Which of 11 crystals of space group P-6m2 that contain gallium has a density of states near the Fermi level of 0.96 states/eV per atom, within 0.03 states/eV per atom? The density of states near the Fermi level is calculated with PBEsol in VASP, one candidate at a time. For each candidate, the mean nearest-neighbour distance is already available from previous calculations.

| candidate | mean nearest-neighbour distance (Å) |
|---|---|
| GaAg2BC2 | 2.0994 |
| LaGaHg | 2.9072 |
| LaMgGa | 2.9619 |
| GaAg2Si2B | 2.4098 |
| Ga2CdSnO6 | 2.0202 |
| AlGaW4C2 | 2.2748 |
| HfGaAs2F | 2.3971 |
| GaIr2Bi | 2.6174 |
| Ga2CuSiN4 | 1.8902 |
| GaAu2Si2B | 2.4127 |
| GaIr2Sb | 2.6017 |

Among crystals of space group P-6m2 that contain gallium, a larger mean nearest-neighbour distance has mostly gone with a higher density of states near the Fermi level in earlier results. The choice of candidates follows this. The first candidate is HfGaAs2F. Its density of states near the Fermi level comes out as 0.13 states/eV per atom. The value lies below the target. Next comes LaMgGa, which has a larger mean nearest-neighbour distance, namely 2.9619 Å, and gives 0.95 states/eV per atom. The result matches the target of 0.96 states/eV per atom within the tolerance. This crystal is the one looked for.